Choosing the biaxial strain in the (0001) plane for a set volume per atom in MgZnSn2O6 (R3)

The task is to find the biaxial strain in the (0001) plane at which MgZnSn2O6 (R3) has a volume per atom of 11.69 Å³, within 0.03 Å³. The calculations use PBE+D3 in CP2K. Results can be obtained at -2, -1, 0, +1 and +2 % only.

The first run is at 0 % and gives 11.84 Å³. So far the value is too high. It is known that stretching a crystal usually gives it more volume. This points to -2 % as the next setting. The result is 11.55 Å³.

By a straight line through the last two results, the target lies at about -1.0 %. The nearest setting available is -1 %. There the result is 11.69 Å³. The result is close enough to the target. No further runs are needed.